Finding the pressure that gives GaAl3N4 (Pm-3m) the wanted minimum direct gap

Goal: find the pressure at which GaAl3N4 (Pm-3m) has a minimum direct gap of 3.636 eV, give or take 0.030 eV. Method: G0W0@PBE in VASP 6.6.1. The geometries used here were relaxed with PBEsol first. The settings we could run are 0, 4, 8 and 16 GPa. Nothing in between was computed.

First run at 0 GPa: 3.468 eV.

The value from the first run is too low, and that run used the end setting of the range. So the only settings worth trying are on the opposite side. With 8 GPa the result is 3.787 eV.

A straight line through the last two runs reaches the target at about 4.2 GPa. The nearest available setting is 4 GPa, which gives 3.634 eV.

That is within the tolerance, so the search stops here.

Below is the full list of runs, in the order I made them.

```json
[
  {"pressure (GPa)": 0, "minimum direct gap (eV)": 3.468},
  {"pressure (GPa)": 8, "minimum direct gap (eV)": 3.787},
  {"pressure (GPa)": 4, "minimum direct gap (eV)": 3.634}
]
```